## Looking among crystals of three elements for a set minimum direct gap

Aim: among 11 crystals of three elements, find one with a minimum direct gap of 2.2 eV, within 0.1 eV. Candidates are calculated one by one with LDA in CP2K 2026.2. Each candidate has a known volume per atom from earlier calculations. They are as follows.

```
candidate         structure  volume per atom (Å³)
Zn4Te3S                  Cm                25.047
SnPbO3     cubic perovskite                13.025
Al2Ge2O7               C2/c                11.055
Sc2BN3                 P3m1                11.189
Ga2SeS                P-3m1                22.203
AlIn3N4                P3m1                13.986
SiGe5N8                R-3m                 9.355
CaCN2                  R-3m                13.840
NaTlO2                 R-3m                13.022
AlBN2                 P-62m                10.639
VBiC2                P6_3mc                16.607
```

For crystals of three elements, earlier results link a larger volume per atom with a smaller minimum direct gap in most cases. That trend steers the choice of candidate.

AlIn3N4 is calculated first and gives 0.3 eV. That is too low, so next comes a crystal with a smaller volume per atom: SiGe5N8, at 9.355 Å³. It gives 2.2 eV. This is the crystal that was looked for, so the search ends here.